Screening point defects in crystals that contain indium by their substitution energy

Here is our question. Which of 12 point defects in crystals that contain indium has a substitution energy of 3.3 eV, within 0.2 eV? We calculate the substitution energy for one candidate at a time, using MACE-MPA-0+D3(BJ) in MACE 0.3.16.

Here is a table of the change in volume per atom for all candidates. The values come from earlier calculations.

```
candidate   crystal structure                                                                defect  change in volume (%)
In3AgP2Se2              P-4m2                                            Tl-doped, cell of 32 atoms                  0.26
AlGaIn2O6               P-6m2                                            Cd-doped, cell of 40 atoms                  3.03
InTe                 P6_3/mmc                                            Zn-doped, cell of 32 atoms                 -0.51
Ga3InP4                 P-43m                                            Zn-doped, cell of 32 atoms                 -0.12
AlInO3                    R32                                            Pb-doped, cell of 40 atoms                  1.14
GaInAs2                  P3m1                                            Si-doped, cell of 36 atoms                 -0.28
GaInTeSe                 P3m1                                             I-doped, cell of 32 atoms                 -0.09
Sc2InN3                I4/mmm                                             C-doped, cell of 30 atoms                  0.79
ScInN2                   R-3m  Ge-doped, +1.2% biaxial strain in the (0001) plane, cell of 28 atoms                  3.53
In3SbP2                  P3m1                                            Te-doped, cell of 24 atoms                  2.46
AlGaInP3                 P3m1                                            Zn-doped, cell of 36 atoms                  0.16
Al2In4Sb5P               P3m1                                            Se-doped, cell of 36 atoms                 -0.89
```

Here is a useful pattern from earlier results. Among point defects in crystals that contain indium, the substitution energy is mostly higher when the change in volume per atom is larger. This guides the search.

We start with Zn-doped AlGaInP3. The calculation gives 0.5 eV. The target is higher than this. We move to a crystal with a larger change in volume per atom. That is Te-doped In3SbP2, at 2.46 %. The result is 0.1 eV. The result for Te-doped In3SbP2 is a surprise. It lies further from the target, although the change in volume per atom suggested otherwise. The change in volume per atom is not the only factor. The search continues. Since the result falls short of the target, Ge-doped ScInN2 follows, with a larger change in volume per atom of 3.53 %, and yields 4.3 eV. A linear estimate from the last two results places the target near a change in volume per atom of 3.28 %. The closest remaining candidate is Cd-doped AlGaIn2O6, at 3.03 %, giving 3.4 eV. This is the crystal we were looking for. The search stops here.